Using PBEsol in the unnamed code, we went through 11 films that contain tungsten one candidate at a time, looking for one with a density of states near the Fermi level of 0.465 states/eV per atom, within 0.020 states/eV per atom. The following table collects the mean nearest-neighbour distance for each candidate, as obtained in earlier calculations.

```
candidate        crystal structure    film  mean nearest-neighbour distance (Å)
W2MoSi4Ge2(100)               Fmm2   4.6 Å                               2.5444
TiW(010)                      Cmmm   4.5 Å                               2.6007
RuWN(100)                   P4/nmm   7.0 Å                               2.1832
Ir3W(10-10)               P6_3/mmc   9.5 Å                               2.6573
TaNbVWO8(010)                 Imm2  10.2 Å                               1.9183
W2Si3Ge(010)                  Cmmm   4.0 Å                               2.5090
HfWN2(11-20)                 P-6m2   8.8 Å                               2.1099
RuW(11-20)                    R-3m   4.1 Å                               2.4999
NbW2CN2(100)                    C2   9.1 Å                               2.1051
W2MoSi5Ge(010)                  Cm   6.8 Å                               2.5417
W6Mo(110)                     C2/m   8.6 Å                               2.6122
```

Among films that contain tungsten, a larger mean nearest-neighbour distance has mostly gone together with a higher density of states near the Fermi level in earlier results. This trend guides which candidate we try next.

1. The first candidate is RuW(11-20), with a density of states near the Fermi level of 1.014 states/eV per atom.
2. This is too high, so we turn to a crystal with a smaller mean nearest-neighbour distance: HfWN2(11-20), whose mean nearest-neighbour distance is 2.1099 Å. It gives 0.468 states/eV per atom.

The result falls within the tolerance, so this is the crystal the search was after.